### A computational search of crystals that contain nitrogen for a specified elastic constant C12

This search targets an elastic constant C12 of 104 GPa, within 7 GPa, among 11 crystals that contain nitrogen. Each candidate is calculated separately with r2SCAN in the unnamed plane-wave code. The candidates and their volume per atom, as obtained in earlier calculations, are:

| candidate | structure | volume per atom (Å³) |
|---|---|---|
| Al3Ga2InN6 | P31m | 11.5 |
| Al3AsPN | P3m1 | 17.6 |
| HfMo3N4 | P-6m2 | 10.4 |
| Ge3N4 | I-43d | 11.3 |
| Cu3N | ReO3 type | 13.6 |
| AlGa2N3 | I-4m2 | 11.1 |
| La3AlN | Pm-3m | 26.5 |
| Hf2NbCN2 | P-3m1 | 11.6 |
| Ta2WN3 | P-62m | 11.2 |
| TiMoN | P3m1 | 12.1 |
| Gd4BiSbN4 | P4/mmm | 21.7 |

Prior data on crystals that contain nitrogen link a larger volume per atom with a lower elastic constant C12 in most cases. This relation directs the search.

1. The search begins with Hf2NbCN2. Its calculated elastic constant C12 is 145 GPa.
2. The result exceeds the target. We turn to Cu3N, whose volume per atom is larger at 13.6 Å³, and obtain 60 GPa.
3. Drawing a straight line through the last two results suggests a volume per atom near 12.6 Å³. The nearest remaining candidate is TiMoN (12.1 Å³), giving 108 GPa.

This crystal meets the target of 104 GPa within the tolerance, so the search stops here.